**Which of the films that contain gallium has the wanted surface energy**

The search covers 12 films that contain gallium. The goal is a surface energy of 0.4 J/m², within 0.1 J/m². Each candidate is calculated in turn with SevenNet-l3i5 in SevenNet.

The mean nearest-neighbour distance of each candidate is known from earlier calculations. The table lists it.

| candidate | crystal structure | film | mean nearest-neighbour distance (Å) |
|---|---|---|---|
| La2AlGaO6(100) | I4/m | 10.8 Å | 2.0032 |
| GaInAs2(11-20) | P3m1 | 6.3 Å | 2.5169 |
| Mn2GaB(010) | Pmn2_1 | 12.9 Å | 2.0846 |
| Ga3SbAs2(010) | Imm2 | 12.5 Å | 2.5097 |
| GaInBi2(001) | P4_2/nmc | 9.9 Å | 2.9797 |
| AlGa2Sb2As(11-20) | P3m1 | 6.4 Å | 2.5596 |
| GaAlAs2(11-20) | R3m | 6.0 Å | 2.4586 |
| AlGa2InP4(010) | Cm | 5.9 Å | 2.3746 |
| GaCuO2(11-20) | P6_3/mmc | 7.6 Å | 1.8773 |
| Ga2CO(11-20) | R3m | 4.9 Å | 1.9285 |
| GaCo3(0001) | P6_3/mmc | 8.1 Å | 2.4983 |
| GaAlN2(11-20) | P3m1 | 9.5 Å | 1.8776 |

The candidates are films that contain gallium. In earlier results for such crystals, a larger mean nearest-neighbour distance mostly went with a lower surface energy. This rule guides the search.

The first calculation, for Ga3SbAs2(010), gives 0.6 J/m². The result is above the target, so a crystal with a larger mean nearest-neighbour distance comes next. This is AlGa2Sb2As(11-20), with 2.5596 Å. Its result is 0.5 J/m². This crystal is the one sought. No further candidates need checking.